This entry seeks, among 11 crystals of four elements, one with an effective hole mass of 2.278 mₑ, within 0.090 mₑ. The effective hole mass is calculated for one candidate at a time with PBE in Quantum ESPRESSO 7.5.

The table lists the band gap for each candidate, known from earlier calculations.

```
candidate           band gap (eV)
Li2NbSbO6 (R-3)              2.67
Zn3CdSe2S2 (Cmm2)            1.16
SrCaW2O8 (I-4)               4.28
Mg3Zn2CdTe6 (P3m1)           1.06
Cd3Sn2PbS6 (Pm)              0.53
Zn2Cd2SeS3 (P3m1)            1.07
Mg2Zn5CdTe8 (R3m)            0.92
CsInTeSe (Fmmm)              1.45
ZrHfSnO6 (P3m1)              2.44
Al3Ga2As3P2 (Imm2)           1.36
Hf2SiSnO8 (I-4m2)            3.38
```

Among crystals of four elements, a larger band gap has mostly gone with a larger effective hole mass in earlier results, and the search uses this to choose.

1. The search opens with CsInTeSe, whose effective hole mass comes out as 0.571 mₑ.
2. The value is below the target. A candidate with a larger band gap, Hf2SiSnO8 at 3.38 eV, gives 3.568 mₑ.
3. The last two points, taken on a straight line, suggest a band gap of about 2.55 eV. The best remaining match is ZrHfSnO6, with 2.44 eV, and its result is 0.997 mₑ.
4. Joining the two latest results by a straight line points to a band gap of roughly 2.91 eV. Li2NbSbO6, with 2.67 eV, is nearest among those left and yields 2.220 mₑ.

That value meets the target of 2.278 mₑ, so this crystal is the one looked for.